**Matching a required ionisation energy within a set of films with (100) faces**

Which of 11 films with (100) faces reaches an ionisation energy of 8.3 eV, within 0.2 eV, is settled by calculation. With r2SCAN in the unnamed plane-wave code, the candidates are treated one at a time.

The table below lists the band gap of each candidate, as known from earlier calculations.

```
candidate        crystal structure             film  band gap (eV)
BaLi2GeS4(100)               I-42m           16.7 Å           2.53
Al2CuAgTe4(100)              I-42m           12.1 Å           0.97
Si3Sn(100)                    C2/m  6.6 Å, H-capped           1.40
GaAg2BS4(100)                  I-4            5.5 Å           1.86
Sc3GaN4(100)                I4/mmm            9.0 Å           1.28
SiO2(100)                 P4_32_12            7.5 Å           6.51
TaVO5(100)                  Pmn2_1            9.4 Å           1.94
SiGe2Sn(100)                Pmn2_1  6.2 Å, H-capped           1.64
Sc4AlN5(100)                  I4/m           13.9 Å           0.87
Sn2Te5(100)                   C2/m            5.8 Å           1.19
SnO2(100)                   rutile           14.5 Å           2.10
```

The choice is guided by what earlier results show for films with (100) faces: a larger band gap usually comes with a higher ionisation energy.

First we calculate Sc3GaN4(100), which gives 3.9 eV. Since the value is too low, the next candidate is SiO2(100), with a larger band gap of 6.51 eV. Its result is 8.3 eV. The result meets the target of 8.3 eV within the tolerance, and this crystal is the one sought.